We sought the pressure at which the lattice parameter b of Zn3Cd3SeS5 (Pmm2) reaches 5.170 Å, within 0.010 Å. The lattice parameter b was calculated with PBEsol in the unnamed plane-wave code. Only 0, 4, 8 and 12 GPa are available as settings for the runs.

We started at 0 GPa. This gives 5.313 Å. The current result is too high. Because pressure usually shortens the lattice parameters, the search moved to 4 GPa, which gave 5.233 Å. A straight line through the last two runs reaches the target at about 7.1 GPa. The nearest available setting is 8 GPa, which gives 5.167 Å. The target was 5.170 Å, and this result is within the tolerance. The search ended after three runs.